The biaxial strain in the (001) plane is sought at which Sc2AlInN4 (Pmm2) has a band gap of 1.123 eV, with a tolerance of 0.020 eV. Calculations with PBE in SIESTA 5.4.2 decide the question. The atomic positions and cell shapes come from an earlier relaxation with PBEsol. Runs can be performed at -2.4, -1.6, -0.8 and 0 %, and at no other setting.

At 0 % the calculation yields 1.270 eV. With -1.6 %, the next run gives 1.161 eV. This setting was chosen because the first run, made at the outermost available setting, gave a value above the target, which leaves settings on one side only. A straight line through the two most recent runs puts the target at roughly -2.16 %. The next run uses -2.4 %, the closest possible setting, and yields 1.067 eV. Settings -2.4 % and -1.6 % are adjacent, and the target 1.123 eV falls between their results. Neither lies within the tolerance. Closest setting: -1.6 %, with 1.161 eV. Estimated setting for the target, by linear interpolation: about -1.92 %.